The share of Ga replaced by In at which Ga6As5P (Cm) reaches a chosen band gap

The band gap of Ga6As5P (Cm) depends on the share of Ga replaced by In, and the task is to find the setting at which it equals 1.627 eV within 0.050 eV. All calculations use HSE06 in VASP. The geometries were taken from an earlier relaxation with r2SCAN. For this question, the available settings are 0, 16.7, 50, 83.3 and 100 %. Runs at any setting in between cannot be made.

Starting at 100 %, the calculation returns 0.529 eV. With the first run at an extreme setting and its value too low, all remaining choices lay on one side. Of these, 83.3 % was taken next. Its result was 0.621 eV.

The change was in the right direction, though too small, and the setting is therefore taken further, to 16.7 %. The result is 1.221 eV. The last step went in the right direction but not far enough, so the next run is made further on, at 0 %. It gives 1.596 eV. This is within the tolerance, and the search ends here after four runs.

All runs described in this section appear in the following table, listed in the sequence in which they were made.

\begin{tabular}{lr}
\hline
share replaced (\%) & band gap (eV) \\
\hline
100 & 0.529 \\
83.3 & 0.621 \\
16.7 & 1.221 \\
0 & 1.596 \\
\hline
\end{tabular}